The aim is to find, among 13 crystals that contain zinc, a crystal whose mean nearest-neighbour distance is 2.79 Å to within 0.04 Å. Candidates are calculated one after another using PBE in CP2K 2026.2.

The table below gives the known mean atomic mass for every candidate.

\begin{tabular}{lrr}
\hline
candidate & structure & mean atomic mass (u) \\
\hline
ZnBiF6 & R-3 & 48.5 \\
Mg3ZnO4 & P4/mmm & 25.3 \\
ZnAl & WC type & 46.2 \\
Zn4Si2GeSnN8 & P1 & 38.8 \\
MgZnCdO3 & Cm & 41.7 \\
ZnPt & P4/mmm & 130.2 \\
ZnSnSe2 & R-3m & 85.5 \\
HfZnP2 & R3m & 76.5 \\
CaHf2ZnO4F4 & Cm & 50.2 \\
ZrZn3 & P6\_3/mmc & 71.8 \\
Zn2Cd2GeSn3O12 & R3 & 48.8 \\
Zn4Si3GeN8 & P-4 & 33.2 \\
ZrTiZn2O6 & R-3 & 36.6 \\
\hline
\end{tabular}

For crystals that contain zinc, previous results indicate that the mean nearest-neighbour distance is mostly larger where the mean atomic mass is higher. The choice of candidates is guided accordingly.

1. The first candidate is HfZnP2, with a mean nearest-neighbour distance of 2.44 Å.
2. The value lies below the target. Moving to a higher mean atomic mass, the next choice is ZnSnSe2 (mean atomic mass: 85.5 u), with the result 2.81 Å.

Since the value is sufficiently close to the target of 2.79 Å, this is the crystal that was being looked for. The search required two runs.